Maximum zone-centre phonon frequency without LO shift of C (P6_3/mmc) as a function of biaxial strain in the (0001) plane

The aim is to find the biaxial strain in the (0001) plane at which C (P6_3/mmc) has a maximum zone-centre phonon frequency without LO shift of 1571.90 cm⁻¹, within 6.00 cm⁻¹. Method: GFN1-xTB in tblite 0.8.0. The available settings are -1, -0.5, 0, +0.5 and +1 %, and no others can be run.

First run: 0 %, result 1504.89 cm⁻¹. This falls short of the target. To find the direction, a second run is made at +0.5 %. The result is 1473.55 cm⁻¹. The last two results, joined by a straight line, hit the target at about -1.07 %. A run at -1 %, the nearest setting, gives 1569.19 cm⁻¹. Close enough to the target. Search finished after three runs.